This search concerns 9 crystals of three elements, of which one with a band gap within 0.1 eV of 4.2 eV is to be found. Each candidate is evaluated separately in CP2K 2026.2 with PBE. The geometries were taken from an earlier relaxation with PBEsol.

The candidates and their previously known mean atomic masses are as follows.

| candidate | structure | mean atomic mass (u) |
|---|---|---|
| Al3InO6 | Pm | 29.18 |
| WSiSe5 | I4mm | 86.68 |
| AlBN2 | P3m1 | 16.45 |
| Ti2RuOs | Heusler | 96.76 |
| VZn2Au | P4/mmm | 94.67 |
| KSbO2 | C2/c | 48.21 |
| LaPtSn | Pnma | 150.90 |
| Al4GaAs5 | I-4 | 55.23 |
| Sc5B2N7 | C2/m | 24.60 |

For crystals of three elements, earlier results indicate that the band gap is mostly smaller where the mean atomic mass is higher. The candidates are chosen on this basis.

1. Starting with VZn2Au, a value of 0.0 eV was obtained.
2. To bring the value up, the next pick had a lower mean atomic mass. It was AlBN2, whose mean atomic mass was 16.45 u, and the result was 4.2 eV.

With this result inside the tolerance, the search among the crystals was concluded after two runs.